Which of 9 crystals of space group Pm has a minimum direct gap of 1.053 eV, to within 0.080 eV? We calculate the minimum direct gap one candidate at a time with r2SCAN+D3(BJ)-ATM in the unnamed code.

For each candidate the volume per atom is already known from earlier calculations:

```
candidate    volume per atom (Å³)
Mo4Te3Se5                    22.8
WSeS                         19.5
Al3GaSb2AsP                  24.9
Si2GeSnO8                     9.1
W4Te3Se5                     22.8
HfSi2GeO8                     9.3
Ga3InN4                      12.3
ZrSi2GeO8                     9.3
SiGe5N8                      11.9
```

The choice is guided by a trend seen in earlier results for crystals of space group Pm: a larger volume per atom mostly means a smaller minimum direct gap.

1. The search begins with ZrSi2GeO8. Its calculated minimum direct gap is 2.080 eV.
2. This is too high, so we go to a crystal with a larger volume per atom: WSeS, whose volume per atom is 19.5 Å³. It gives 1.350 eV.
3. We need a lower value, so we choose W4Te3Se5 with its larger volume per atom of 22.8 Å³. It gives 1.119 eV.

This crystal is the one we were looking for.